This search looks through 11 crystals of space group Pmn2_1 for a density of states near the Fermi level of 0.35 states/eV per atom, within 0.01 states/eV per atom. I ran WC calculations in SIESTA for one candidate after another. From earlier calculations I already have the volume per atom for every candidate, as shown in the following table.

| candidate | volume per atom (Å³) |
|---|---|
| HfNiSi2 | 13.890 |
| NiPtGe2 | 14.969 |
| AlAuSeS | 19.426 |
| GaPt2Sb | 18.005 |
| PdPtSiGe | 15.622 |
| PdPtSi2 | 14.915 |
| NiAuB | 11.830 |
| CoPtSi2 | 13.329 |
| CoNiSi2 | 11.738 |
| ZnNiB | 10.543 |
| AlCuSe2 | 22.031 |

Earlier results for crystals of space group Pmn2_1 show that those with a larger volume per atom mostly have a lower density of states near the Fermi level. I use this to guide the choice. I began with NiPtGe2, whose density of states near the Fermi level I calculated as 0.33 states/eV per atom. The result is below the target. Next came HfNiSi2, with a smaller volume per atom of 13.890 Å³, which gave 0.30 states/eV per atom. Against the rule of thumb, HfNiSi2 moved away from the target. Since the volume per atom does not decide everything, I carried on. Since the value falls short of the target, I took NiAuB, whose volume per atom is smaller at 11.830 Å³. The result was 0.18 states/eV per atom. The result for NiAuB moved away from the target, against the rule of thumb, so volume per atom alone does not settle the matter. I continued the search. To bring the value up, I picked ZnNiB, with a smaller volume per atom (10.543 Å³), and got 0.34 states/eV per atom. With this result inside the tolerance, I have found the crystal, after four runs.